Finding the biaxial strain in the (0001) plane that gives TiSe (NiAs type) the in-plane stress I want

The aim is to locate the biaxial strain in the (0001) plane for which the in-plane stress of TiSe (NiAs type) comes to 2.64 GPa within 0.30 GPa, using r2SCAN+rVV10 in the unnamed plane-wave code. The calculations can only be done at -2.4, -1.2, +1.2 and +2.4 %, not at values in between.

The search begins at -1.2 %, which gives -2.33 GPa. Because more stretching needs more tensile stress, a result that is too low points toward +2.4 %. Running that setting gives 3.76 GPa. A linear estimate from the last two results points to roughly +1.7 %. Running at +1.2 %, the nearest setting to that, gives 2.04 GPa. No available setting hits the target. The neighbouring settings +1.2 % and +2.4 % bracket 2.64 GPa, yet both miss it by more than the tolerance, with +1.2 % coming closest at 2.04 GPa. Interpolating linearly between them puts the target at roughly +1.6 %.